We search 12 crystals of two elements for a band gap of 0.5 eV, allowing a deviation of 0.1 eV. The calculations, one candidate at a time, use rMGGAC in VASP 6.6.1. All calculations start from structures that were relaxed with r2SCAN+D3(BJ) in a previous step. The following table shows the known mean atomic mass of all candidates.

| candidate | mean atomic mass (u) |
|---|---|
| GaTe (NiAs type) | 98.66 |
| As2S3 (Pnma) | 49.20 |
| BeS (wurtzite) | 20.54 |
| GaTe (zinc blende) | 98.66 |
| GaTe (C2/m) | 98.66 |
| Ga2S5 (C2/m) | 42.82 |
| As2Se3 (Pnma) | 77.35 |
| BeS (NiAs type) | 20.54 |
| As2Te3 (Pnma) | 106.53 |
| Ga2Se5 (C2/m) | 76.33 |
| MgTe (R-3m) | 75.95 |
| WO2 (R3m) | 71.95 |

Since earlier results for crystals of two elements show that those with a higher mean atomic mass mostly have a smaller band gap, we let the mean atomic mass guide our choice. As a first candidate we take As2S3, which gives 1.7 eV. Since we are above the target, the next candidate should have a higher mean atomic mass. We choose Ga2Se5, whose mean atomic mass is 76.33 u, and get 1.9 eV. The rule of thumb fails for Ga2Se5, whose result lies further from the target than before. The mean atomic mass alone does not settle the matter, and we carry on. Because the value is above the target, we look for a higher mean atomic mass and take As2Te3 (106.53 u). Its result is 0.5 eV. This is the crystal we wanted, found after three runs.